To find a crystal among 10 crystals that contain tin whose minimum direct gap equals 0.4 eV within 0.1 eV, we calculated the minimum direct gap candidate by candidate using PBEsol in FLEUR MaX-R8.1. The geometries underlying these results were relaxed with PBE in a preceding step. The known values of the mean atomic mass for the candidates are collected in the following table.

```
candidate   structure  mean atomic mass (u)
Cs2SnPbI6        P4/m                 135.3
SnPbO3           Amm2                  74.8
KSn2Cl5        I4/mcm                  56.7
BaSrZrSnO6        I-4                  53.1
ZnSnO3            R-3                  46.4
SnPbTe2          R-3m                 145.3
Rb2SnBr6        Fm-3m                  85.5
Pt2Sn2SeS7         Cm                  77.6
Ge2SnTe3           Cm                 107.8
Hf3SnO8         P-4m2                  65.2
```

Earlier results for crystals that contain tin link a higher mean atomic mass to a smaller minimum direct gap in most cases, and this tendency served as a guide in choosing among them.

For the first candidate, Rb2SnBr6, we obtain a minimum direct gap of 1.2 eV. This is above the target, so we turned to a crystal with a higher mean atomic mass, namely Ge2SnTe3 (107.8 u), which gives 0.4 eV. With agreement within the tolerance, this crystal is the one sought, found after two runs.